Locating a desired maximum zone-centre phonon frequency without LO shift among crystals of space group R-3c

Which of 9 crystals of space group R-3c has a maximum zone-centre phonon frequency without LO shift of 154.98 cm⁻¹, within 20.00 cm⁻¹? Candidates were calculated one after another with PET-OMat-S in UPET 0.3.1. Values of the volume per atom from earlier calculations are available for all candidates and are collected in the table below.

```
candidate  volume per atom (Å³)
GaBO3                     8.931
KNaBr3                   33.520
KHgBr3                   34.094
Rh2O3                    10.821
Ru2O3                    10.711
NbAl5                    16.367
Sr3As2                   37.725
YCoO3                    10.395
Al5Cu                    15.626
```

In earlier results for crystals of space group R-3c, those with a larger volume per atom were mostly found to have a lower maximum zone-centre phonon frequency without LO shift, and the candidates were selected accordingly. For KNaBr3, the first candidate, the calculated maximum zone-centre phonon frequency without LO shift is 180.18 cm⁻¹. Next, KHgBr3 was chosen for its larger volume per atom of 34.094 Å³, since the previous value was too high. It yields 146.70 cm⁻¹. No other candidates were needed, because this crystal meets the target of 154.98 cm⁻¹ within the tolerance.